The aim is to find the pressure at which SrCaHf2O6 (P4/mmm) has a minimum direct gap of 4.63 eV, to within 0.01 eV. Runs are made with LAK in VASP. The crystal structures were relaxed beforehand with PBE, a different method from the one used for these values. The available settings are 0, 3, 6 and 12 GPa. Runs at other values are not possible.

A first calculation at 3 GPa gives 4.59 eV.

That is lower than wanted, but from one run the direction is unclear. A run at 6 GPa gives 4.63 eV.

The result falls within the tolerance. No further runs are needed.